This search runs through 8 crystals with the fluorite structure to find a density of 11.160 g/cm³, allowing 0.200 g/cm³. Calculations with PET-OMAD-S+D3(BJ) in UPET 0.3.1 are done for one crystal at a time. The candidates and their known mean atomic masses are listed here.

```
candidate,mean atomic mass (u)
CdCl2,61.1
BeCl2,26.6
CaCl2,37.0
CdF2,50.1
SrCl2,52.8
BaCl2,69.4
BaF2,58.4
HfO2,70.2
```

For crystals with the fluorite structure, earlier results indicate that the density is mostly higher where the mean atomic mass is higher. This serves as a guide.

BaF2 is calculated first and gives a density of 5.086 g/cm³. The value lies below the target. Next comes BaCl2, which has a higher mean atomic mass, namely 69.4 u, and gives 3.760 g/cm³. Contrary to the expected tendency, BaCl2 lies further from the target than before. The mean atomic mass alone does not decide the outcome, and the search goes on. Since the value is too low, the search moves to a higher mean atomic mass. HfO2, with 70.2 u, gives 11.154 g/cm³. The search is complete. This crystal is the one that was looked for.